### Matching a wanted formation energy within crystals that contain aluminium

Among 11 crystals that contain aluminium, we are looking for a formation energy of -0.128 eV/atom, within 0.020 eV/atom, calculating one candidate after another with PET-OMat-S in UPET 0.3.1. Earlier calculations already give the mean nearest-neighbour distance of each candidate, listed below.

| candidate | mean nearest-neighbour distance (Å) |
|---|---|
| Al2Ga3In5As10 (Pm) | 2.54 |
| Al2Ga2PN3 (Pm) | 1.98 |
| Al3Ga2InTe4S4 (Pm) | 2.51 |
| AlGa4As3P2 (I-4m2) | 2.43 |
| MnAlInNi (P4/mmm) | 2.62 |
| MnAl5Co2CuPt (Pm) | 2.51 |
| Al7Ga (Fm-3m) | 2.87 |
| AlCoCu2 (Immm) | 2.46 |
| AlAuTe2 (P-3m1) | 2.90 |
| Al2GaIn (Pm) | 2.85 |
| ScAl2 (cubic Laves) | 2.84 |

Among crystals that contain aluminium, a larger mean nearest-neighbour distance has mostly gone with a higher formation energy in earlier results, so that is our guide here.

Starting with Al2Ga3In5As10, we get a formation energy of -0.293 eV/atom. To bring the value up to the target, we chose a crystal with a larger mean nearest-neighbour distance, namely MnAlInNi at 2.62 Å. The result is -0.189 eV/atom. That is too low, so we moved to a crystal with a larger mean nearest-neighbour distance: ScAl2, at 2.84 Å. It gives -0.496 eV/atom. For ScAl2 the result moved away from the target, which shows that the mean nearest-neighbour distance alone does not settle it. The search continues. To bring the value up to the target, we chose a crystal with a larger mean nearest-neighbour distance, namely AlAuTe2 at 2.90 Å. The result is -0.113 eV/atom. With that, we have found the crystal we wanted, and no further candidates need checking.